Finding a target maximum lasting d-shell moment among crystals of four elements

Calculations with PBEsol+DMFT in w2dynamics 1.1.5 on the bands of Quantum ESPRESSO 7.5, one candidate at a time, should find which of 15 crystals of four elements has a maximum lasting d-shell moment of 4.23 μB within 0.10 μB. We use crystal structures that PBEsol relaxed beforehand. The DMFT results are for the paramagnetic state at 600 K.

Earlier calculations provide the following values of the maximum instantaneous d-shell moment for the candidates.

\begin{tabular}{lr}
\hline
candidate & max. instantaneous moment of a d shell (μB) \\
\hline
SrNiWAs2 (I-4m2) & 0.98 \\
LiCuIr2O6 (R3) & 1.01 \\
CaLa2MnO6 (R-3) & 3.15 \\
TiMnCo4Sn2 (P4/nmm) & 3.70 \\
V4Fe7RhSi4 (P-43m) & 1.78 \\
SrMoTeO6 (P312) & 1.58 \\
Ba2ScRuO6 (Fm-3m) & 2.63 \\
TiMnCo4Sn2 (P4/mmm) & 3.70 \\
Ti2NbCo4Ag (P2/m) & 1.75 \\
ZnFe2Co4Si (P4/nmm) & 2.72 \\
TaNbVN3 (Amm2) & 1.67 \\
ZrCrMoN3 (Imm2) & 2.01 \\
MnIn2AgSe4 (I-42m) & 4.25 \\
TaAlCoRu (P4mm) & 1.45 \\
CaCoNiSn2 (I-4m2) & 1.45 \\
\hline
\end{tabular}

Earlier results for crystals of four elements show that those with a larger maximum instantaneous d-shell moment mostly have a larger maximum lasting d-shell moment, and this guides the choice of the next candidate. We begin with TaAlCoRu and obtain 0.26 μB. Since the value is too low, we choose TiMnCo4Sn2 (P4/nmm), with a larger maximum instantaneous d-shell moment of 3.70 μB. The calculation gives 3.55 μB. A linear estimate from the last two results points to a maximum instantaneous d-shell moment near 4.17 μB. The closest remaining candidate is MnIn2AgSe4 (4.25 μB), which yields 4.19 μB. So the search ends here, with the crystal it looks for.